Using PBEsol in VASP, we work through 12 crystals that contain lutetium, one at a time, in search of a volume per atom of 11.568 Å³ within 0.500 Å³.

For all candidates, the mean atomic mass is known in advance, as the following table shows.

| candidate | structure | mean atomic mass (u) |
|---|---|---|
| Lu3AlO6 | Pm | 64.8 |
| LuBi2ClO4 | P4/mmm | 86.5 |
| LuNiC2 | Amm2 | 64.4 |
| Lu2InSbO6 | R3 | 68.3 |
| LuAuSn | half-Heusler | 163.5 |
| LuTi3N4 | Pm-3m | 46.8 |
| LuIn2Ge | P4/mmm | 119.3 |
| LuYO3 | cubic perovskite | 62.4 |
| LuTe | rock salt | 151.3 |
| LuTaO4 | Immm | 70.0 |
| Lu3TlC | Pm-3m | 148.3 |
| LuSc5Ta2O14 | C2 | 44.8 |

For crystals that contain lutetium, earlier results link a higher mean atomic mass to a mostly larger volume per atom, and the search relies on this link.

We calculate Lu3AlO6 first and obtain 12.844 Å³. The value exceeds the target, so we move to LuYO3, whose mean atomic mass of 62.4 u is lower. It gives 14.419 Å³. For LuYO3, the result departs from the target despite the rule of thumb. The mean atomic mass alone does not determine the outcome. Since the result is too high, the next candidate has a lower mean atomic mass. We choose LuSc5Ta2O14 (44.8 u) and obtain 11.619 Å³. The result matches the target within the tolerance, which identifies this crystal as the one sought.